The task is to find the share of Au replaced by Ag that brings the mean nearest-neighbour distance of Au8Sn (I4/mmm) to 2.919 Å within 0.001 Å. To this end, calculations were performed with r2SCAN in the unnamed plane-wave code. Calculations can be carried out only at the following settings: 0, 25, 50, 87.5 and 100 %.

The initial run was made at 25 % and produced 2.906 Å.

This value is too low, and a single run does not show in which direction to proceed. A second run was therefore made at 0 %, giving 2.919 Å. The result is within the tolerance, so no further runs are required.